### Searching crystals that contain oxygen for a target band gap

This search goes through 9 crystals that contain oxygen to find one with a band gap of 4.6 eV within 0.1 eV. Candidates are calculated one by one using PBEsol in the unnamed plane-wave code. Earlier calculations give the formation energy for each of the candidates, as listed below.

| candidate | formation energy (eV/atom) |
|---|---|
| ZrCd2SiO6 (Fm-3m) | -2.135 |
| Ti2AlCuO6 (R3) | -2.635 |
| Li2MgZrO4 (I-4m2) | -2.774 |
| Gd3YCu2O8 (Amm2) | -2.726 |
| Ca2Ti3O8 (C2/m) | -3.224 |
| ZrPbBi2O6 (Pmm2) | -1.678 |
| ZrSnPb2O6 (Pmm2) | -1.987 |
| Y2TiCoO6 (Fm-3m) | -2.676 |
| Lu2Si2O7 (C2/m) | -3.273 |

Earlier results for crystals that contain oxygen show that those with a higher formation energy mostly have a smaller band gap. We use this to guide the choice. The first candidate is ZrPbBi2O6, and its band gap comes out as 0.8 eV. The value is below the target, so we go to a lower formation energy. Gd3YCu2O8, with -2.726 eV/atom, gives 0.0 eV. The result for Gd3YCu2O8 breaks the rule of thumb, a reminder that the formation energy is not the only factor. The search continues. We are below the target. The next crystal, Lu2Si2O7, has a lower formation energy (-3.273 eV/atom) and gives 4.6 eV. Its value is close enough to 4.6 eV, which makes it the crystal we wanted. The search took three runs.